## Screening crystals that contain silicon by density

Among 12 crystals that contain silicon I want to find one with a density of 4.596 g/cm³, within 0.300 g/cm³. The density is computed with PBE in VASP for one candidate after another. Each candidate comes with a known mean atomic mass, given in this table.

| candidate | structure | mean atomic mass (u) |
|---|---|---|
| NiPt2Si6 | P-3m1 | 68.60 |
| Si3GeC4 | Pm-3m | 25.62 |
| LaIr2Si2 | P4/nmm | 115.90 |
| Pt7IrSi6Ge2 | Pm | 116.97 |
| HfTiNb2Si4 | Pmmm | 65.56 |
| Si5GeN8 | Cc | 23.22 |
| Si4Ge5Sn | R3m | 59.42 |
| Ni6Si2Ge | P-6 | 53.44 |
| ZrSi2Ge2C | P3m1 | 50.78 |
| HfVSi2 | Cmmm | 71.40 |
| Si2Ge2Sn | R3m | 64.03 |
| ZrVSi2 | R-3m | 49.58 |

Earlier results tell me that, for crystals that contain silicon, the density mostly follows the mean atomic mass. This guides which candidate I try next.

1. Starting with NiPt2Si6, I get 7.367 g/cm³.
2. Too high, then. I move to ZrSi2Ge2C, whose mean atomic mass is lower at 50.78 u, and get 5.011 g/cm³.
3. Drawing a straight line through the two latest points, I expect the target at a mean atomic mass of about 47.64 u. I take ZrVSi2, at 49.58 u, the nearest one left, and obtain 4.908 g/cm³.
4. That is too high, so I turn to a crystal with a lower mean atomic mass: Si3GeC4, at 25.62 u. It gives 4.766 g/cm³.

That is within the tolerance, so this is the crystal I was looking for.